Goal: find, among 15 crystals of space group R3m, a crystal whose elastic constant C13 is 146 GPa give or take 7 GPa. Method: MACE-MPA-0, code: MACE, one crystal per run. Earlier calculations give the volume per atom for each candidate, as listed below.

| candidate | volume per atom (Å³) |
|---|---|
| LiGaTe2 | 30.5 |
| ScInS2 | 22.9 |
| Ge4Te3S | 26.7 |
| MgSeO | 16.4 |
| V2Ga2CoRe3 | 13.7 |
| Na4ZnAsP | 26.0 |
| Ga7BiAs3N3 | 19.7 |
| TiNb2Co7Mo3 | 13.1 |
| Mn2Hg2SeS3 | 25.6 |
| Co2PtRu2Si10 | 14.5 |
| TaNb3CO3 | 11.2 |
| Ta2Nb2C3 | 12.4 |
| TiWSiC | 12.9 |
| TaWCN | 10.7 |
| CsScPBr | 30.9 |

Earlier results for crystals of space group R3m show that those with a larger volume per atom mostly have a lower elastic constant C13. We use this to guide the choice among the candidates. For LiGaTe2, the first candidate, the elastic constant C13 is 16 GPa. That is too low, so next we take a crystal with a smaller volume per atom: MgSeO, whose volume per atom is 16.4 Å³. It gives 45 GPa. Too low. The next candidate is TaWCN, with a smaller volume per atom of 10.7 Å³, and it gives 243 GPa. A straight line through the last two results puts the target at a volume per atom of about 13.5 Å³. Of the candidates left, V2Ga2CoRe3 comes nearest (13.7 Å³), and it gives 183 GPa. A linear estimate from the last two results points to a volume per atom of about 15.5 Å³. The closest remaining candidate is Co2PtRu2Si10, at 14.5 Å³. It gives 149 GPa. That is close enough to 146 GPa, and this crystal is the one we were after.